Finding the biaxial strain in its plane at which ZrCl (single layer) reaches a target film height

For ZrCl (single layer), we look for the biaxial strain in its plane that gives a film height of 5.85 Å within 0.01 Å. Each run is a calculation with PBEsol in Quantum ESPRESSO. Runs are available at -0.8, 0, +0.8 and +1.6 % and at no other settings.

Starting at 0 %, the value comes out as 5.82 Å.

This lies below the target. A second run at -0.8 % is needed to establish the direction, and it gives 5.85 Å. This agrees with the target of 5.85 Å within the tolerance, which concludes the search after two runs.